# Setting the biaxial strain in the (110) plane for a given maximum zone-centre phonon frequency without LO shift of YN (rock salt)

This page records a search for the biaxial strain in the (110) plane that gives YN (rock salt) a maximum zone-centre phonon frequency without LO shift of 209.2 cm⁻¹, within 1.0 cm⁻¹. All runs were made with HSE06 in VASP. Only the settings -1.6, -0.8, 0, +0.8 and +1.6 % can be used for the runs.

A first run at 0 % gives 213.8 cm⁻¹.

The value is too high. Since the direction is not yet known, -1.6 % is tried next, and 263.8 cm⁻¹ is obtained.

The search is turned around to +1.6 %, on the other side. This gives 209.5 cm⁻¹.

This result is accepted, as it falls within the tolerance of the target. The search required three runs.